## Finding a crystal with a given minimum direct gap among crystals that contain yttrium

This search looks through 9 crystals that contain yttrium for a minimum direct gap of 3.87 eV, within 0.10 eV. I ran PBE calculations in VASP 6.6.1 for one candidate after another. From earlier calculations I already have the formation energy for every candidate, as shown in the following table.

```
candidate  structure  formation energy (eV/atom)
YScInN3         I4mm                      −1.059
Y2ScAl2N5       C2/m                      −1.366
YAl4N5          I4/m                      −1.116
YMg2PO6           Cc                      −2.563
YSc2GaN4        P4mm                      −1.291
Y2HfSiO7          Cm                      −3.377
Y2Al3BN6          Cm                      −1.091
Y2In3BN6          Cm                      −0.391
YBe2N2Cl       P-6m2                      −0.962
```

For crystals that contain yttrium, earlier results show that a higher formation energy mostly goes with a smaller minimum direct gap, and I choose the next candidate on that basis.

1. My first calculation was for YScInN3. It gave 0.69 eV.
2. Since the value falls short of the target, I took Y2HfSiO7, whose formation energy is lower at −3.377 eV/atom. The result was 4.77 eV.
3. Linear estimate: formation energy of about −2.866 eV/atom. Nearest remaining candidate: YMg2PO6, −2.563 eV/atom. Result: 3.66 eV.

I stopped after three runs without finding the crystal. Given the search rule and my results, its formation energy should lie between −3.377 eV/atom and −2.563 eV/atom, and every untried candidate falls outside that range. The best I reached was 3.66 eV for YMg2PO6.